## Al4GaInN6 (P3m1): finding the biaxial strain in the (10-10) plane that gives a chosen minimum direct gap

I looked for the biaxial strain in the (10-10) plane at which the minimum direct gap of Al4GaInN6 (P3m1) hits 1.284 eV (tolerance 0.020 eV), using LDA in VASP. Runs are only available at 0, +1, +2 and +3 %.

First run at 0 %, result 1.544 eV. The value from the first run, at the edge of the available settings, is too high. That leaves one direction only, and +1 % gives 1.409 eV. The last two runs, joined by a straight line, put the target near +1.9 %. The closest available, +2 %, gives 1.275 eV. That is within the tolerance, so the search stops here.